**Finding a target bulk modulus among crystals that contain cerium**

Which of 12 crystals that contain cerium has a bulk modulus of 78.4 GPa, within 4.0 GPa? To find out, the bulk modulus is calculated for one candidate at a time with PBE in VASP. Each candidate's formation energy is available from earlier calculations, and the table that follows sets these values side by side.

| candidate | structure | formation energy (eV/atom) |
|---|---|---|
| CeNi2SiGe | I4mm | -0.74 |
| CeO2 | I4_1/amd | -3.34 |
| CeCuSiH | P-3m1 | -0.55 |
| CeB6 | Pm-3m | -0.52 |
| CeO2 | rutile | -3.35 |
| CeO2 | fluorite | -3.47 |
| CeCuGeH | P-3m1 | -0.57 |
| Ce3ZrO8 | Pm-3m | -3.42 |
| CeCuSnH | P-3m1 | -0.46 |
| BaCeO2F2 | R3m | -3.49 |
| CeZr3O8 | Pm-3m | -3.38 |
| CeZr3 | Cu3Au type | 0.12 |

In earlier results for crystals that contain cerium, a higher formation energy has mostly been accompanied by a lower bulk modulus. We use this trend to decide which of the candidates to examine.

Taking CeO2 (I4_1/amd) first, we obtain 119.5 GPa. Being above the target, the result points toward a higher formation energy, so we calculate CeNi2SiGe (-0.74 eV/atom) and find 125.4 GPa. The calculation for CeNi2SiGe goes against the rule of thumb, since the result moved away from the target. Other factors besides the formation energy matter, but we continue the search. Since the value lies above the target, we turn to a crystal with a higher formation energy, namely CeZr3 with 0.12 eV/atom, and obtain 74.0 GPa. Because the last value is too low, the next candidate should have a lower formation energy. CeCuSnH, at -0.46 eV/atom, is chosen and yields 76.2 GPa. This crystal is therefore the one the search was looking for.